Among 11 crystals of space group I4/m, which one reaches a maximum zone-centre phonon frequency without LO shift of 804.4 cm⁻¹ within 20.0 cm⁻¹? The maximum zone-centre phonon frequency without LO shift is calculated for a single candidate at a time, using PET-OMat-S in UPET.

From earlier calculations, the mean nearest-neighbour distance of each candidate is already known, and the table below lists these values.

```
candidate  mean nearest-neighbour distance (Å)
Sr2MgWO6                                 2.100
Sc4AlN5                                  2.173
Ca2VAsO6                                 1.992
Ca2HfPbO6                                2.159
Sc4GaN5                                  2.223
Li4GaH4                                  1.969
Sc4InN5                                  2.217
Hf5S4                                    2.647
Zr5CN4                                   2.295
Sr2MnTeO6                                2.111
In2Te5                                   2.893
```

To choose the next candidate, we rely on a trend seen in earlier results for crystals of space group I4/m: a larger mean nearest-neighbour distance mostly comes with a lower maximum zone-centre phonon frequency without LO shift.

Starting with Sc4InN5, we get 537.4 cm⁻¹. Since this falls short, the next candidate should have a smaller mean nearest-neighbour distance. We take Li4GaH4, with 1.969 Å, and get 1092.3 cm⁻¹. A linear estimate from the last two results places the target near a mean nearest-neighbour distance of 2.098 Å. The closest remaining candidate is Sr2MgWO6, at 2.100 Å, which gives 811.0 cm⁻¹. With this result inside the tolerance, the search has found its crystal after three runs.